## Finding the share of Li replaced by Cu that gives Li (fcc) the wanted density

Which share of Li replaced by Cu gives Li (fcc) a density of 0.30 g/cm³, within 0.40 g/cm³? Calculations with PBEsol in VASP settle this. The workflow accepts only 0, 25, 50, 75 and 100 % as settings, so the answer has to come from this list.

We start at 50 % and get 4.75 g/cm³. Since the value is too high and one point gives no direction, we add a run at 25 %, which yields 2.38 g/cm³.

From the last two runs, a linear estimate gives about 3 %. The nearest setting we can use is 0 %, and it gives 0.58 g/cm³. That is close enough to the target of 0.30 g/cm³, and the search ends.